The question here is at which pressure the volume per atom of Co2NiSi6 (P-3m1) reaches 12.21 Å³, within 0.05 Å³. We'll answer it with SevenNet-0 calculations in SevenNet. The runs are limited to 0, 4, 8, 12 and 16 GPa, with nothing in between.

First try: 0 GPa, which gives 13.01 Å³. The value so far is too high, and we know that pressure lowers the volume per atom. That points us to 8 GPa, which gives 12.42 Å³. A straight line through the last two runs hits the target at about 10.8 GPa. The nearest setting we can use is 12 GPa, which gives 12.19 Å³. That lands inside the tolerance around the target of 12.21 Å³, so we stop.